Among 10 palladium vacancies, one is sought whose defect formation energy equals 1.39 eV to within 0.03 eV. Candidates are calculated in turn with SevenNet-0, using SevenNet 0.13.0.

Earlier calculations provide the maximum shift of a host atom for every candidate. These values are given in the following table.

| candidate | crystal structure | defect | max. shift of a host atom (Å) |
|---|---|---|---|
| PdTeSe | P3m1 | Pd vacancy, cell of 26 atoms | 0.329 |
| TiPd3 | Cu3Au type | Pd vacancy, cell of 31 atoms | 0.079 |
| Pd2PtIrSi4 | Pm | Pd vacancy (next to 2 Pd, 2 Pt and 6 Si), cell of 31 atoms | 0.392 |
| Pd | fcc | Pd vacancy, cell of 26 atoms | 0.019 |
| PdPt3Si4 | Pm | Pd vacancy, cell of 31 atoms | 0.234 |
| AlPd | CsCl type | Pd vacancy, cell of 31 atoms | 0.069 |
| PdPtGe2 | Pmn2_1 | Pd vacancy, cell of 31 atoms | 0.220 |
| Ni2Pd | P-3m1 | Pd vacancy, cell of 26 atoms | 0.046 |
| PdIr2 | I4/mmm | Pd vacancy, cell of 26 atoms | 0.158 |
| PdSe2 | Pa-3 | Pd vacancy, cell of 23 atoms | 0.140 |

Among palladium vacancies, a larger maximum shift of a host atom has generally gone together with a higher defect formation energy in earlier results, and the search makes use of this. Starting with the Pd vacancy in AlPd, one obtains a defect formation energy of -0.38 eV. Since the value is too low, the Pd vacancy in Pd2PtIrSi4 is calculated next, its maximum shift of a host atom (0.392 Å) being larger. The result is 1.38 eV. Its value lies within the tolerance, and this crystal is accordingly the one that was sought. The search required two runs.